### Volume per atom of Ga5InSbAs5 (P3m1) as a function of biaxial strain in the (0001) plane

The aim is to find the biaxial strain in the (0001) plane for which Ga5InSbAs5 (P3m1) has a volume per atom of 24.922 Å³, with a tolerance of 0.080 Å³. Each run is a calculation with PET-MAD-S 1.6+D3(BJ) in UPET 0.3.1. Keep in mind that runs exist for -1, 0, +1 and +2 % only.

The search begins with a run at 0 %. The result is 24.340 Å³.

The value so far is too low. Since stretching a crystal usually gives it more volume, the next run moves to +2 %, which gives 25.095 Å³.

The target is now bracketed by 0 % and +2 %. We continue at +1 %, between these two, which gives 24.714 Å³.

The closest result is 25.095 Å³, obtained with +2 %. That setting and its neighbour form the pair +1 % and +2 %, whose results bracket 24.922 Å³ without either falling within the tolerance. A straight line between them meets the target at approximately +1.5 %.